This part of the report searches for the biaxial strain in the (0001) plane that gives Al2Co2Cu (R-3m) a volume per atom of 12.334 Å³, within 0.030 Å³, based on calculations with PBE in Quantum ESPRESSO. Only the settings -3.6, -2.4, -1.2 and 0 % were available for the runs.

Starting at 0 %, the calculation returns 12.751 Å³. It is known that stretching a crystal usually gives it more volume. As the current value was too high, this pointed towards −2.4 %, and that run returned 12.338 Å³. That is within the tolerance, so this run concluded the search.